# The biaxial strain in the (001) plane required for a target mean nearest-neighbour distance of Na2Mn2SbAs (P4mm)

For Na2Mn2SbAs (P4mm), the biaxial strain in the (001) plane is sought at which the mean nearest-neighbour distance comes to 2.706 Å within 0.001 Å. The runs use PBEsol in VASP 6.6.1. Calculations are available only at the following settings: -2.25, -1.5, -0.75 and 0 %.

A first run is made at 0 %. It gives 2.733 Å. Because stretching a crystal usually moves its atoms apart and the value so far is too high, -1.5 % is the setting to try next. It gives 2.716 Å. A straight line through the last two runs reaches the target at about -2.38 %. The nearest available setting, -2.25 %, gives 2.706 Å. With this value inside the tolerance, the search is complete after three runs.

The following table gives every run in order of execution.

| strain (%) | mean nearest-neighbour distance (Å) |
|---|---|
| 0 | 2.733 |
| -1.5 | 2.716 |
| -2.25 | 2.706 |